Search among crystals of four elements for a given minimum direct gap

Which of 10 crystals of four elements has a minimum direct gap of 3.5 eV, within 0.1 eV? We calculate the minimum direct gap for one candidate at a time with LDA in SIESTA. Before these calculations, all structures had been relaxed with HSE06.

The table lists the mean atomic mass of each candidate. These values are already known.

| candidate | structure | mean atomic mass (u) |
|---|---|---|
| Ca8Bi3PO2 | Amm2 | 72.2 |
| Zn2Cd2SeS3 | R3m | 66.3 |
| Al4HgAs4Se | R3m | 68.7 |
| MgSnAsP | I2_12_12_1 | 62.2 |
| SrCu2SiS4 | I-42m | 46.4 |
| ScHfTaO6 | P4_2nm | 55.6 |
| GaCd2CuS4 | I-42m | 60.8 |
| AlCdNO | Pmc2_1 | 42.3 |
| Sc3Al3WO12 | R3 | 31.1 |
| Sc3In3WO12 | R3 | 45.0 |

Among crystals of four elements, a higher mean atomic mass mostly goes with a smaller minimum direct gap. Earlier results show this, and the search uses it.

Candidate 1 is GaCd2CuS4, with a result of 0.7 eV. This falls short. The next candidate, Sc3Al3WO12, has a lower mean atomic mass of 31.1 u. Its result is 3.5 eV. This is the one that was looked for. The search stops after two runs.